Among 10 crystals of space group Cc, I looked for one with a band gap of 2.1 eV within 0.2 eV, calculating the band gap with revTPSS in VASP for one candidate at a time. I took the crystal structures from earlier relaxations performed with PBEsol. The mean atomic mass of each candidate is already known and is listed in the table below.

```
candidate  mean atomic mass (u)
LaScBe2O5                  31.3
TiAl2WSn2                  87.2
Cu2SnS3                    57.0
In2S3                      65.2
AlGa2P3                    43.2
Ga2S3                      47.1
LaYBe2O5                   36.2
TiAlWSn3                  102.5
Al2S3                      30.0
AlIn2Sb3                  103.7
```

Earlier results for crystals of space group Cc show that those with a higher mean atomic mass mostly have a smaller band gap. I used this trend to guide the choice of candidates. The search opened with LaScBe2O5, which yielded 4.4 eV. The value exceeds the target. I therefore chose a candidate with a higher mean atomic mass, namely In2S3 (65.2 u), and obtained 1.8 eV. A linear estimate from the last two results places the target near a mean atomic mass of 61.3 u. The nearest remaining candidate is Cu2SnS3, with 57.0 u, which gave 0.0 eV. The calculation for Cu2SnS3 departs from the rule of thumb, moving away from the target. Other factors besides the mean atomic mass evidently play a role. I proceeded with the search. With the result too low, I selected LaYBe2O5, which has a lower mean atomic mass of 36.2 u. It yielded 4.6 eV. Drawing a straight line through the two most recent points, I expect the target at a mean atomic mass of roughly 47.5 u. I therefore calculated Ga2S3, whose mean atomic mass of 47.1 u is the closest left, and obtained 2.1 eV. This matches the target of 2.1 eV within the tolerance, so the search ended here after five runs.